Searching crystals that contain nickel for a chosen formation energy

Here are 11 crystals that contain nickel. We want one whose formation energy comes to −0.6985 eV/atom, within 0.0400 eV/atom. Candidates are calculated one after another with LDA in SIESTA. Each candidate's mean nearest-neighbour distance is already known from past calculations. The table gathers them in one place.

```
candidate    structure  mean nearest-neighbour distance (Å)
In2NiSn        Heusler                                 2.97
LiNiP             Pnma                                 2.32
Ta2Ni           I4/mcm                                 2.52
Co4NiCu2Pt        P2/m                                 2.44
Zn4Ni3Cu        I4/mmm                                 2.47
NiSnSb2            R3m                                 2.53
AlNi         CsCl type                                 2.45
NiAu2Sn         P4/mmm                                 2.79
Ni4CuAgSnSb      I-4m2                                 2.55
Ta3Al4Ni2         C222                                 2.52
InNi2Cu          F-43m                                 2.52
```

In earlier results for crystals that contain nickel, those with a larger mean nearest-neighbour distance mostly had a higher formation energy. This rule shapes which candidate comes next.

1. Starting with In2NiSn, we get 0.3575 eV/atom.
2. The result is too high. The next pick is Co4NiCu2Pt, with a smaller mean nearest-neighbour distance of 2.44 Å. It returns 0.1152 eV/atom.
3. That is too high, so the next candidate should have a smaller mean nearest-neighbour distance. The choice is LiNiP, whose mean nearest-neighbour distance is 2.32 Å. It gives −0.7333 eV/atom.

The result falls within the tolerance. This is the crystal the search set out to find.